The aim was to find, among 15 crystals of space group Cm that contain phosphorus, a crystal whose shear modulus is 98.4 GPa to within 3.0 GPa. Each candidate was calculated separately using SevenNet-l3i5 in SevenNet. The formation energy of each candidate is known from earlier calculations and is listed below.

```json
[
  {"candidate": "Al4In4Sb3AsP4", "formation energy (eV/atom)": -0.266},
  {"candidate": "B6PN5", "formation energy (eV/atom)": -0.839},
  {"candidate": "GaIn5Sb2As3P", "formation energy (eV/atom)": -0.206},
  {"candidate": "Ga5InSb3AsP2", "formation energy (eV/atom)": -0.228},
  {"candidate": "Al3In5P4N4", "formation energy (eV/atom)": -0.216},
  {"candidate": "AlGa6As5P2", "formation energy (eV/atom)": -0.393},
  {"candidate": "Al2GaInSb2AsP", "formation energy (eV/atom)": -0.259},
  {"candidate": "Al6PN5", "formation energy (eV/atom)": -1.132},
  {"candidate": "TaNbP2", "formation energy (eV/atom)": -0.973},
  {"candidate": "Al4As3P", "formation energy (eV/atom)": -0.530},
  {"candidate": "TaNbV2P4", "formation energy (eV/atom)": -0.833},
  {"candidate": "Al2In3As3P2", "formation energy (eV/atom)": -0.362},
  {"candidate": "Ga6PN5", "formation energy (eV/atom)": -0.322},
  {"candidate": "GaIn5SbAs4P", "formation energy (eV/atom)": -0.217},
  {"candidate": "GaInBiP", "formation energy (eV/atom)": -0.093}
]
```

For crystals of space group Cm that contain phosphorus, previous results indicate that the formation energy and the shear modulus tend to move in opposite directions: where the formation energy is higher, the shear modulus is mostly lower. This informs the order of candidates.

1. For the first candidate, Ga6PN5, the shear modulus comes out as 67.0 GPa.
2. Too low, so Al4As3P was next, as its formation energy of -0.530 eV/atom is lower. The result was 33.0 GPa.
3. The rule of thumb failed for Al4As3P, whose result lies further from the target. Clearly the formation energy is not the only influence. Since the result is below the target, I chose a crystal with a lower formation energy, namely TaNbP2 (-0.973 eV/atom), which gave 97.8 GPa.

This is the crystal in question, and the search ends after three runs.